## Crystals that contain sulfur: looking for a given minimum direct gap

Our goal is a minimum direct gap of 1.631 eV, within 0.060 eV, among 9 crystals that contain sulfur. We run HSE06 in VASP on one candidate at a time. The geometries come from an earlier relaxation with rVV10.

Each candidate comes with a known mean atomic mass, listed below.

```
candidate          mean atomic mass (u)
GeSb2Te2S2 (R3m)                     91
ZnPbS2 (P3m1)                        84
W3MoS8 (P-6m2)                       75
AlGaS2Br2 (Pmm2)                     53
W4TeS7 (P3m1)                        91
CdSn5S6 (Pm)                         75
SnS (Pnma)                           75
Si4Sn4Te9S3 (P1)                     92
PbSb2Te2S2 (R-3m)                   110
```

Among crystals that contain sulfur, a higher mean atomic mass mostly goes with a smaller minimum direct gap, according to earlier results. That helps us decide which candidate to try.

1. Our first candidate, ZnPbS2, gives a minimum direct gap of 2.236 eV.
2. We are above the target. The next crystal, Si4Sn4Te9S3, has a higher mean atomic mass (92 u) and gives 1.603 eV.

That matches the target within the tolerance, and the search ends with this crystal.